For WS2 (single layer), the biaxial strain in its plane giving a mean nearest-neighbour distance of 2.428 Å within 0.001 Å is located with GFN1-xTB calculations in tblite. Runs exist for 0, +0.75, +1.5 and +3 % and for no other setting.

At 0 %, the first run yields 2.417 Å. The result is too low. It is known that stretching a crystal usually moves its atoms apart, which points to +0.75 %. The run at +0.75 % gives 2.422 Å. A straight line through the last two runs reaches the target at about +1.65 %. The nearest available setting, +1.5 %, gives 2.428 Å. The target of 2.428 Å is thus met within tolerance, after three runs.